# Finding the share of Ge replaced by Si at which ZnGeN2 (P2_1/c) reaches a wanted mean nearest-neighbour distance

This search targets a mean nearest-neighbour distance of 1.8507 Å (within 0.0040 Å) for ZnGeN2 (P2_1/c), varying the share of Ge replaced by Si. All runs use PET-MAD-S 1.6 in UPET 0.3.1. Runs can be performed at 0, 25, 50, 75 and 100 %, but not at any intermediate setting.

Starting at 50 %, we obtain 1.8201 Å. That is below the target. A second run, at 100 %, gives 1.7973 Å and shows the direction.

Wrong direction. A run at 0 %, on the opposite side, gives 1.8871 Å. We narrow the range between 0 % and 50 % with a run at 25 %, which gives 1.8533 Å. This meets the target: at 25 %, the result is 1.8533 Å, after four runs.